Here we search for one setting. What biaxial strain in the (001) plane brings the mean nearest-neighbour distance of Ge7Sn (Cm) to 2.493 Å? We accept any result within 0.002 Å. The runs use tblite with GFN1-xTB. The available settings are -2, -1, 0, +1 and +2 %. No values in between can be computed here.

We start at 0 %. The result is 2.498 Å. We are too high at the moment. Recall that stretching a crystal usually moves its atoms apart. This points us to -2 %, which gives 2.479 Å.

The target lies between the results at -2 % and 0 %. So we try -1 %, which lies between them. It gives 2.489 Å. So the available settings are not fine enough. The target of 2.493 Å falls between the results for -1 % and 0 %, two neighbours, and both miss. The closer result is for -1 %: 2.489 Å. A linear estimate places the target at about -0.6 %.